## Matching a target electron affinity within films that contain indium

Goal: one of 14 films that contain indium with an electron affinity of 4.651 eV, within 0.060 eV. Candidates are calculated singly with WC in SIESTA.

The band gap of each candidate is known from earlier calculations and is listed below.

| candidate | crystal structure | film | band gap (eV) |
|---|---|---|---|
| ScAlInN3(100) | – | 10 Å, Sc at the surface | 1.64 |
| GaInAsP(11-20) | R3m | 6.1 Å | 0.37 |
| AlInSbN3(100) | – | 10 Å, Sb at the surface | 1.92 |
| AlGaInN3(100) | – | 10 Å, Ga at the surface | 1.10 |
| AlInAs2(11-20) | R3m | 4.2 Å | 1.74 |
| InBi(110) | zinc blende | 9.7 Å | 0.25 |
| In2SbAs(11-20) | R3m | 4.4 Å | 1.35 |
| AlIn2N3(100) | – | 10 Å, In at the surface | 0.90 |
| In2PN(11-20) | P3m1 | 3.9 Å | 1.73 |
| GaIn2P3(100) | I-4m2 | 8.1 Å | 1.16 |
| AlInSbN(11-20) | P3m1 | 3.9 Å | 1.51 |
| In3As2N(100) | Imm2 | 4.0 Å | 1.66 |
| AgInTe2(11-20) | R3m | 9.3 Å | 0.70 |
| InBP2(11-20) | R3m | 3.7 Å | 1.25 |

For films that contain indium, earlier results link a larger band gap to a lower value of electron affinity in most cases. I pick candidates with this in mind. First I calculate InBP2(11-20) and get 4.167 eV. That is too low, so I take a crystal with a smaller band gap next: AlIn2N3(100), whose band gap is 0.90 eV. It gives 4.317 eV. Below the target. A crystal with a smaller band gap comes next, AgInTe2(11-20) with 0.70 eV, giving 4.363 eV. The result is below the target. Next is GaInAsP(11-20), with a smaller band gap of 0.37 eV, which gives 4.652 eV. With this crystal the search is complete after four runs.